### A search among crystals of space group Cmcm for a given longitudinal speed of sound

This search looks among 13 crystals of space group Cmcm for one with a longitudinal speed of sound of 6.2 km/s, within 0.2 km/s. Candidates are calculated one by one with PBEsol in VASP. We start from known values of the volume per atom. Earlier calculations give them for all candidates, as listed below.

| candidate | volume per atom (Å³) |
|---|---|
| Al3SbAs2 | 19.74 |
| Rh2W | 14.11 |
| CsAg2I3 | 38.59 |
| Si3Sn | 23.25 |
| K2AuP | 27.34 |
| TiSi2 | 13.91 |
| AgAuS | 19.89 |
| BaSi | 30.46 |
| CsAg2Br3 | 32.99 |
| Ag2Se | 21.67 |
| VZnO3 | 13.89 |
| WO3 | 13.97 |
| MgVO3 | 13.86 |

Earlier results for crystals of space group Cmcm show a trend. Those with a larger volume per atom mostly have a lower longitudinal speed of sound. We use this to guide the choice.

1. For AgAuS, the first candidate, the calculated longitudinal speed of sound is 2.5 km/s.
2. The value falls short of the target. MgVO3, whose volume per atom is smaller at 13.86 Å³, is calculated next. It gives 7.4 km/s.
3. Joining the last two results by a straight line points to a volume per atom near 15.34 Å³. Rh2W is nearest among those left, with 14.11 Å³, and gives 5.9 km/s.
4. The result is below the target. The next choice is VZnO3, with a smaller volume per atom of 13.89 Å³. It gives 6.5 km/s.
5. The result is above the target. The next choice is WO3, with a larger volume per atom of 13.97 Å³. It gives 6.3 km/s.

The value fits the target within the tolerance. The search ends after five runs.